Among 11 films that contain oxygen, we seek one whose electron affinity is 1.1 eV, to within 0.1 eV. Runs in VASP 6.6.1 with PBE give the electron affinity candidate by candidate. The geometries are those relaxed beforehand with r2SCAN. Each candidate already has a calculated band gap. The values are these:

| candidate | crystal structure | film | band gap (eV) |
|---|---|---|---|
| NbVO5(010) | Cm | 9.2 Å | 1.69 |
| LuVO4(001) | I4_1/a | 5.5 Å | 2.97 |
| Li3Al2GaO6(010) | C2/m | 12.8 Å | 3.52 |
| ZrHfO4(001) | P-42_1m | 19.3 Å | 3.51 |
| ZrSiO4(110) | I4_1/amd | 9.4 Å | 4.24 |
| Mg4ZnO5(100) | C2/m | 17.2 Å | 0.26 |
| KClO3(11-20) | R3m | 8.6 Å | 5.39 |
| NaNO2(010) | Imm2 | 10.8 Å | 1.96 |
| Nb2O5(010) | Pmmn | 12.9 Å | 1.37 |
| SiO2(0001) | P3_221 | 5.5 Å | 3.61 |
| MgSb2O6(100) | P4_2/mnm | 7.0 Å | 1.94 |

In films that contain oxygen, a larger band gap usually comes with a smaller electron affinity, according to earlier results. The search relies on this.

The first candidate is ZrHfO4(001), with an electron affinity of 2.0 eV. The result exceeds the target. We move to a larger band gap and pick ZrSiO4(110) (4.24 eV), which gives 3.5 eV. Contrary to the guide, the result for ZrSiO4(110) drifts from the target. The band gap is only part of the picture. Since the value is too high, we choose KClO3(11-20), whose band gap is larger at 5.39 eV. Its result is 1.1 eV. That is within the tolerance, so this crystal is the one sought. The search stops here.